In this search, the setting that changes is the pressure, and the goal is a lattice parameter b of 2.785 Å for Si2Ge5C3 (Cm), within 0.004 Å. All runs use r2SCAN in VASP. It helps to keep in mind that the calculations cover just 0, 4, 8 and 12 GPa, and nothing beyond these settings.

Starting at 0 GPa, the calculation returns 2.859 Å. With the current result too high, physics offers a clear hint: pressure usually shortens the lattice parameters. Following that hint, the search moves to 4 GPa, which gives 2.825 Å. If the result changed in a straight line, the target would lie at about 8.7 GPa. The run at 8 GPa, the nearest available setting, gives 2.810 Å. A linear estimate from the last two runs puts the target near 14.7 GPa. The nearest setting we can use is 12 GPa, and it yields 2.783 Å. That result lies within the tolerance, and the search ends here, after four runs.